Target: a density of states near the Fermi level of 0.64 states/eV per atom for CrAl2FeGe2 (P-4m2), within 0.01 states/eV per atom. The setting varied is thickness of a film with (001) faces, and each run is carried out with PBEsol in Quantum ESPRESSO. The workflow supports runs at the following settings only: 5.7, 11.5, 17.2 and 23 Å.

Starting at 17.2 Å gives a value of 0.56 states/eV per atom.

The result falls short of the target. To establish the direction, a further run is made at 11.5 Å, returning 0.64 states/eV per atom. As this falls within the tolerance, the search is complete after two runs.